Screening of crystals that contain cadmium for a chosen Young's modulus

The question is which of 14 crystals that contain cadmium has a Young's modulus of 118.3 GPa, within 7.0 GPa. The Young's modulus is calculated with MACE-MPA-0 in MACE, one candidate at a time.

Earlier calculations give the formation energy for every candidate. The table lists them.

```
candidate	structure	formation energy (eV/atom)
Mg2ZnCd2O5	Cm	-1.86
Zn3CdTe2Se2	P-4m2	-0.57
MgZn3Cd2O6	C2	-1.61
Mg3ZnCd4O8	P1	-1.79
Li8Cd4Pd3Sn	Pm-3m	-0.36
CdSnSeS	P4/mmm	-0.42
Mg2Zn2CdSe5	R3m	-0.90
BeCd5Se3S3	P3m1	-0.62
CdZnS2	R3m	-0.70
SrCdSn2O6	R3	-1.98
Mg5Cd2O7	R-3m	-2.31
MgCdO2	R3m	-1.91
MnCd3Se4	Pmm2	-0.59
Mg8ZnCdO10	C2/m	-2.50
```

Earlier results for crystals that contain cadmium show a trend. Those with a higher formation energy mostly have a lower Young's modulus. This guides the choice of candidates.

Run 1: Mg2Zn2CdSe5. Result: 49.6 GPa. The result falls short. The search moves to a lower formation energy. The candidate is Mg3ZnCd4O8, at -1.79 eV/atom. The result is 81.7 GPa. The value lies below the target. So the next candidate should have a lower formation energy. Mg5Cd2O7 is chosen, at -2.31 eV/atom. Its result is 200.6 GPa. The last two results define a straight line. It reaches the target near a formation energy of -1.95 eV/atom. SrCdSn2O6 is the nearest candidate left, at -1.98 eV/atom. It gives 118.8 GPa. The tolerance is met. This crystal is the result of the search.